The aim is to find, among 15 crystals that contain zinc, a crystal whose transverse speed of sound comes to 1.644 km/s within 0.050 km/s. The transverse speed of sound of one candidate at a time is calculated with PBEsol in VASP.

For each candidate, the volume per atom is already available from earlier calculations and is collected in the table that follows.

| candidate | structure | volume per atom (Å³) |
|---|---|---|
| TiZnO3 | C2/m | 11.5 |
| MgZn4O5 | I-4m2 | 11.8 |
| ZnPbTe2 | R-3m | 27.6 |
| Mg3ZnSe4 | Cmmm | 19.8 |
| ZrZnIr2 | Heusler | 15.4 |
| ZnCd3Te4 | P-43m | 32.5 |
| Mg2Zn3SeS4 | I-4m2 | 21.1 |
| MgZnSn | half-Heusler | 21.4 |
| Mg3Zn3Te2Se4 | Cm | 26.2 |
| MgZn3O4 | P-43m | 11.8 |
| Zn4Te3S | P-43m | 25.6 |
| MgZnCd2S4 | Pm | 22.8 |
| ZnTe | P6_422 | 25.1 |
| ZnCd3Te2SeS | Pm | 28.6 |
| Na4ZnCdS4 | I222 | 22.1 |

Among crystals that contain zinc, earlier results indicate that a larger volume per atom mostly goes with a lower transverse speed of sound, so the search was steered by the volume per atom of each candidate.

The search starts with ZnTe, whose transverse speed of sound comes out at 2.134 km/s.

Since the value lies above the target, the search moves to a larger volume per atom and takes ZnCd3Te4 (32.5 Å³), which yields 1.667 km/s.

With this the search ended, since this crystal meets the target of 1.644 km/s, after two runs in total.